# Search over biaxial strain in the (001) plane for the volume per atom of TaVSi4 (P2)

For TaVSi4 (P2), the biaxial strain in the (001) plane is sought at which the volume per atom equals 13.82 Å³ to within 0.03 Å³. The runs are done with LDA in the unnamed code. Runs are available only at 0, +1, +2 and +3 %.

The first run, at 0 %, gives 13.19 Å³.

It is known that stretching a crystal usually gives it more volume. The value so far being too low, +2 % was chosen next and gave 13.61 Å³.

A straight line through the last two runs reaches the target at about +3.0 %. The nearest available setting, +3 %, gives 13.82 Å³.

The value is close enough to the target, so no further run is needed. The search took three runs.